Search over share of Te replaced by Se for a given maximum zone-centre vibration frequency of HgTe (zinc blende)

For HgTe (zinc blende), the share of Te replaced by Se is sought at which the maximum zone-centre vibration frequency equals 167.1 cm⁻¹ within 0.5 cm⁻¹. The search uses PET-MAD-S 1.6+D3(BJ) as implemented in UPET. The available runs are restricted to 0, 25, 50, 75 and 100 %.

The search begins at 25 %, where the value is 154.0 cm⁻¹. This is below the target, and a single run does not show which way to move, so a second run is made at 75 %. It gives 166.2 cm⁻¹. The step helped but fell short, and so 100 %, beyond it, is tried next. It gives 168.8 cm⁻¹. The target of 167.1 cm⁻¹ falls between the results for 75 % and 100 %, two neighbouring settings, and outside the tolerance of both. The search therefore closes with no setting found. The nearest result is 166.2 cm⁻¹, from 75 %, and a straight-line estimate places the target at about 84 %.